A target surface energy among films that contain gallium

A surface energy of 0.68 J/m², within 0.03 J/m², is sought among 11 films that contain gallium. Candidates are calculated one after another with PBEsol in VASP.

For each candidate, the mean nearest-neighbour distance was calculated earlier. These values appear below.

| candidate | crystal structure | film | mean nearest-neighbour distance (Å) |
|---|---|---|---|
| Ga5As3P2(010) | Cm | 3.9 Å | 2.34 |
| Ga2In3P5(100) | I-4m2 | 6.0 Å | 2.44 |
| LiGaO2(001) | P4_12_12 | 4.8 Å | 1.82 |
| GaIn2P3(100) | I-4m2 | 4.0 Å | 2.40 |
| Ga2O3(0001) | R-3c | 6.7 Å | 1.87 |
| Al3Ga2As4P(100) | I-4m2 | 8.0 Å | 2.41 |
| ScGa2InO6(10-10) | P-3m1 | 11.5 Å | 1.96 |
| GaAlAs2(11-20) | R3m | 6.0 Å | 2.44 |
| YAl2GaN4(010) | C2/m | 4.6 Å | 2.01 |
| Al2Ga2InP5(100) | Imm2 | 3.9 Å | 2.31 |
| GaIn2Sb2As(11-20) | P3m1 | 4.4 Å | 2.61 |

The search was guided by earlier results for films that contain gallium. In these, the surface energy is mostly lower where the mean nearest-neighbour distance is larger.

The search begins with Ga5As3P2(010), which gives 0.61 J/m².

The result is below the target. So the next candidate has a smaller mean nearest-neighbour distance: Al2Ga2InP5(100), at 2.31 Å. It gives 0.70 J/m².

This crystal is therefore the one sought.